### Dependence of the ionisation energy of PtS2 (CdI2 type) on the number of layers

Calculations with LDA, performed in VASP 6.6.1, are used to find the number of layers at which PtS2 (CdI2 type) has an ionisation energy of 5.721 eV, allowing a deviation of 0.040 eV. All structures had first been relaxed using PBE+D3(BJ), and these calculations start from the relaxed geometries. Calculations are available only at the settings 1, 2, 3 and 5 layers.

The search begins at 3 layers, where the result is 5.596 eV. Since the result is too low and its dependence on the setting is not yet known, a second calculation is made at 5 layers, giving 5.428 eV. The value moved away from the target. The search therefore turns to the other side, and a run at 2 layers gives 5.699 eV. This meets the target of 5.721 eV within the tolerance, and the search concludes after three runs.

The following table summarizes every run in the order in which it was performed.

```
layers,ionisation energy (eV)
3,5.596
5,5.428
2,5.699
```